Finding the strain along [110] under uniaxial stress at which Si (I4_1/amd) reaches a wanted transverse strain

Problem: at which strain along [110] under uniaxial stress does the transverse strain of Si (I4_1/amd) reach 0.525 %, within 0.060 %? I answer this with PBEsol calculations in Quantum ESPRESSO. Only the following settings can be computed: -2.4, -1.2, +1.2 and +2.4 %.

The first run, at +1.2 %, gives -0.342 %. So far the value is too low. From physics, a crystal that is stretched in one direction usually shrinks across it. I therefore continue with -2.4 %, and the result is 0.503 %. This is within the tolerance, so the search ends here after two runs.